Our task is to find the pressure that brings the minimum direct gap of H2C3S2 (P2_1/c) to 0.804 eV, within 0.030 eV. Each trial is a calculation with SG4, run in VASP. A different method, r2SCAN+D3(BJ), was used to relax the structures first. The available settings are limited to 0, 1.5, 3, 4.5 and 6 GPa. Other settings cannot be computed.

We start at 0 GPa. The result is 1.216 eV. The first setting tried was the outermost one available. The value it produced was too high. Only one direction is left open. The next run uses 1.5 GPa and returns 1.032 eV. The last two runs define a straight line. It meets the target at about 3.4 GPa, so we take the nearest setting, 3 GPa. The result is 0.900 eV. A straight line through the last two runs reaches the target at about 4.1 GPa. The nearest available setting is 4.5 GPa, which gives 0.792 eV. The result lies within the tolerance, so no further runs are needed.